## Searching crystals of space group P3m1 for a target effective hole mass

The question is which of 11 crystals of space group P3m1 has an effective hole mass of 0.55 mₑ, within 0.03 mₑ. I calculated candidates one at a time using rev-vdW-DF2 in VASP. I collected the band gap of the candidates from earlier calculations in this table:

| candidate | band gap (eV) |
|---|---|
| Sn4SeS7 | 0.48 |
| ScGeBi3Te7 | 0.68 |
| InAlN2 | 0.61 |
| Ga3InSe3S | 0.46 |
| AlGa4InN6 | 0.86 |
| W3MoTeSe7 | 0.70 |
| CaPb2I6 | 2.29 |
| ZrHfS4 | 0.88 |
| Hf2Se3S | 0.33 |
| ScGeSb3Te7 | 0.40 |
| Ga7InSe7S | 0.63 |

I chose the next candidate using a trend from earlier results for crystals of space group P3m1: where the band gap is larger, the effective hole mass is mostly larger as well. The search starts at InAlN2, whose effective hole mass is 0.76 mₑ. Too high. I moved to ScGeSb3Te7, whose band gap is smaller at 0.40 eV, and got 0.13 mₑ. The linear estimate from the last two points gives a band gap of about 0.54 eV. Of the remaining crystals, Sn4SeS7 comes closest at 0.48 eV, with 0.53 mₑ. That is close enough to 0.55 mₑ, so the search ends with this crystal.